Question: which of 10 crystals that contain sodium has a Young's modulus of 184.00 GPa, within 5.00 GPa? The Young's modulus is calculated with PBEsol in the unnamed code, one candidate at a time.

Each candidate has a known formation energy from earlier work. The values are these:

\begin{tabular}{lrr}
\hline
candidate & structure & formation energy (eV/atom) \\
\hline
NaCu2 & cubic Laves & 0.157 \\
BaNaZr2O6 & P4/mmm & -2.882 \\
Na4SeSO8 & F222 & -1.644 \\
NaH3SO5 & Cc & -1.456 \\
K2Na3F5 & I4/mmm & -2.661 \\
Na3CrBr6 & P-31c & -1.351 \\
NaLi2C3 & Imm2 & 0.172 \\
Na3Y2ScO6 & C2/m & -2.863 \\
NaLi2F3 & Immm & -2.829 \\
NaAuO & Cmme & -0.719 \\
\hline
\end{tabular}

The choice rests on earlier results for crystals that contain sodium. In these, the Young's modulus mostly falls as the formation energy rises. The search begins with NaCu2, whose Young's modulus is 97.11 GPa. The last result is too low. So a crystal with a lower formation energy is next: Na4SeSO8, with −1.644 eV/atom. It gives 54.03 GPa. Na4SeSO8 breaks the rule of thumb. Its result lies further from the target. Other factors besides the formation energy matter. The search continues. Since the result is too low, the next candidate has a lower formation energy. This is BaNaZr2O6, with −2.882 eV/atom. Its result: 180.94 GPa. This crystal matches the target 184.00 GPa. The search stops after three runs.